For ZnTe (wurtzite), the pressure yielding a c-axis lattice thermal conductivity at 300 K of 14 W/(m K) to within 1 W/(m K) is sought. PET-OMAD-S calculations with UPET are used for this purpose. No settings other than 0, 1.5, 3 and 6 GPa were available for the calculations.

A value of 19 W/(m K) results from the initial calculation at 0 GPa. The value from the first run at an extreme setting was found to be too high, which left settings on one side only. 1.5 GPa was taken next and gave 18 W/(m K). A linear estimate from the last two runs places the target near 7.5 GPa, so the closest available setting, 6 GPa, is used next and yields 14 W/(m K). The tolerance is therefore satisfied, and the search was completed after three runs.

The calculations described above are collected below, ordered as they were performed.

```
pressure (GPa)  c-axis lattice thermal conductivity at 300 K (W/(m K))
0                                                                   19
1.5                                                                 18
6                                                                   14
```